For GeO2 (rutile), the band gap should be 1.66 eV, within 0.01 eV. Which biaxial strain in the (001) plane gives this? PBEsol calculations in FLEUR are used to find out. Runs are possible only at -0.5, 0, +0.5 and +1 %.

The calculation at +1 % comes first. It gives 1.53 eV. The first value was too low, and it came from an end setting. Only one direction is open. The next run uses 0 % and gives 1.62 eV. Draw a straight line through the last two results. It meets the target near −0.44 %. So the next run is at −0.5 %, which gives 1.66 eV. This is within the tolerance. The search ends.